I searched 10 crystals of space group C2 for a maximum zone-centre phonon frequency without LO shift of 903 cm⁻¹, with a tolerance of 20 cm⁻¹, calculating one candidate at a time with PET-OMat-S+D3(BJ) in UPET.

Earlier calculations give the bulk modulus of each candidate, listed in the table below.

| candidate | bulk modulus (GPa) |
|---|---|
| Si3Sn3N8 | 173.51 |
| Si3Ge3N8 | 224.04 |
| Zn6TeS5 | 69.66 |
| WSnO5 | 129.21 |
| Hf3Si3P8 | 77.09 |
| LiIn5Te8 | 25.25 |
| In5As3N2 | 73.74 |
| AlB5As3N3 | 49.98 |
| Hg5Te3Se2 | 41.92 |
| TaNbN2 | 348.38 |

I chose the next candidate using a trend from earlier results: for crystals of space group C2, a higher bulk modulus mostly means a higher maximum zone-centre phonon frequency without LO shift.

1. First I calculated Si3Sn3N8 and got 927 cm⁻¹.
2. With the value too high, the next candidate is WSnO5, with a lower bulk modulus (129.21 GPa). It yields 892 cm⁻¹.

So this crystal is the answer, after two runs.